Matching a target formation energy within a set of crystals of space group P1

Which of 14 crystals of space group P1 has a formation energy of -1.189 eV/atom, within 0.070 eV/atom? To find out, we calculate the formation energy for one candidate after another with PBEsol in VASP.

Below, each candidate is shown with its mean atomic mass, known beforehand.

```
candidate       mean atomic mass (u)
AlGa3Te2Se2S2                     71
CdHg4Te4Se                       150
KBa2Na3Sn2O8                      47
BPSO3                             20
Ga4Te5Se                         100
ScAlGa4In2S12                     48
AlGa10InSb8As4                    88
MgZnCd2Te3S                       91
ZrHfW2N4O4                        63
Al5InAs2P4                        44
AlIn5WO12                         51
Ga5InAs5P                         72
Mg3ZnSi2Sn2O12                    31
SrCa3In2Pd4                       86
```

Among crystals of space group P1, a higher mean atomic mass has mostly gone together with a higher formation energy in earlier results. We use this to choose the next candidate.

The search begins with KBa2Na3Sn2O8, at -1.860 eV/atom.

Below target. The next choice is Ga5InAs5P, with a higher mean atomic mass of 72 u. Its result is -0.292 eV/atom.

The linear estimate from the last two results is a mean atomic mass of about 58 u, so we take ZrHfW2N4O4, whose mean atomic mass of 63 u is nearest among those left. It gives -1.860 eV/atom.

From a straight line through the previous two points, the target should correspond to a mean atomic mass near 67 u. AlGa3Te2Se2S2, with 71 u, is the closest candidate left and comes out at -0.585 eV/atom.

The search ends here without a match. Going by the results so far and the rule that guided the search, the crystal we are after should have a mean atomic mass between 63 u and 71 u, but none of the candidates we have not yet tried falls in that range. The closest result came from AlGa3Te2Se2S2, at -0.585 eV/atom.